## Finding the share of Br replaced by Cl at which SrHBr (P4/nmm) has the desired lattice parameter c

Calculations with PET-OMat-S, run in UPET 0.3.1, are used to find the share of Br replaced by Cl that gives SrHBr (P4/nmm) a lattice parameter c of 7.4899 Å within 0.0100 Å. Runs can be carried out at the following settings only: 0, 25, 50, 75 and 100 %.

The search begins at 100 %, with a result of 7.0976 Å. The first value, obtained at the extreme setting, falls short of the target. Only one side is left open, and the next run, with 75 %, gives 7.2143 Å. The last two runs, joined by a straight line, point to about 16 %. At 25 %, the nearest setting available, the result is 7.4643 Å. The last step did not go far enough. Continuing to 0 % gives 7.5334 Å. Result: no setting found. The target (7.4899 Å) lies between the values from 0 % and 25 %, two neighbouring settings, and both miss the tolerance. The closest value is 7.4643 Å, from 25 %. A linear estimate between them gives about 16 %.